A crystal with the wanted Fermi velocity, picked from crystals that contain aluminium

This search goes through 11 crystals that contain aluminium looking for a Fermi velocity of 5.996 ×10⁵ m/s (tolerance 0.300 ×10⁵ m/s). Each candidate is calculated on its own, using r2SCAN in VASP. The structures used here were relaxed with LDA first. Known mean atomic mass values for the candidates:

| candidate | mean atomic mass (u) |
|---|---|
| AlRu (CsCl type) | 64.03 |
| AlIr (R-3m) | 109.60 |
| Al2CuAg (P4mm) | 56.34 |
| Al2AgAu (Cmmm) | 89.70 |
| TaMnAlNi (F-43m) | 80.39 |
| TaMnAlRu (F-43m) | 90.98 |
| TaMnAlPt (F-43m) | 114.49 |
| NbAlN2 (R-3m) | 36.98 |
| AlIr (CsCl type) | 109.60 |
| Al2SbP (Cm) | 51.67 |
| Ce3Al (Cu3Au type) | 111.84 |

The choice is guided by earlier results for crystals that contain aluminium, where a higher mean atomic mass mostly came with a lower Fermi velocity.

The first run is AlIr (CsCl type), giving 5.163 ×10⁵ m/s. Below target. Next is TaMnAlRu, with a lower mean atomic mass (90.98 u). Result: 2.286 ×10⁵ m/s. Not what the rule of thumb predicted: TaMnAlRu is further off. Mean atomic mass isn't everything here. On to the next. Since we are below the target, we move to a lower mean atomic mass. The candidate is Al2CuAg (56.34 u), and it gives 8.804 ×10⁵ m/s. A straight line through the last two results puts the target at a mean atomic mass of about 71.26 u. Of those left, AlRu (64.03 u) is closest, and it gives 5.963 ×10⁵ m/s. This is the crystal we were looking for, found after four runs.